Adjustment of pressure to reach a set mean nearest-neighbour distance for BeTe (zinc blende)

For BeTe (zinc blende), the pressure giving a mean nearest-neighbour distance of 2.4277 Å, to within 0.0040 Å, was sought through a series of calculations with PET-OMat-S in UPET 0.3.1. Calculations could be carried out only at 0, 2, 4 and 6 GPa.

The search began at 0 GPa, where the calculation gave 2.4539 Å. It was known that pressure usually brings the atoms closer together. As the value was too high, 4 GPa was chosen next, and it gave 2.4024 Å. A straight line through the last two runs reached the target at about 2.0 GPa. The nearest available setting, 2 GPa, gave 2.4264 Å. The result lay within the tolerance around the target of 2.4277 Å, so no further run was made.

The table below gives every run described above, in the order of execution.

```json
[
  {"pressure (GPa)": 0, "mean nearest-neighbour distance (Å)": 2.4539},
  {"pressure (GPa)": 4, "mean nearest-neighbour distance (Å)": 2.4024},
  {"pressure (GPa)": 2, "mean nearest-neighbour distance (Å)": 2.4264}
]
```